Task: find the pressure that brings the density of Mg3CdO4 (Cm) to 4.24 g/cm³. The result may deviate by 0.01 g/cm³. We compute with SevenNet-l3i5 in SevenNet 0.13.0. We can run the calculation at 0, 2, 4 and 6 GPa, and at no other setting.

The first run is at 0 GPa. It gives 4.09 g/cm³. The value so far is too low. We know that pressure raises the density. The next setting is therefore 2 GPa. It gives 4.15 g/cm³.

Right direction, too small a step. The next run goes further, to 4 GPa. It returns 4.22 g/cm³. The direction was right, the step too short. We go on to 6 GPa. The value is 4.28 g/cm³. The settings 4 GPa and 6 GPa are neighbours. The target 4.24 g/cm³ lies between their results. Neither result is within the tolerance. The closest is 4 GPa, with 4.22 g/cm³. A straight line between the two results reaches the target at about 4.7 GPa.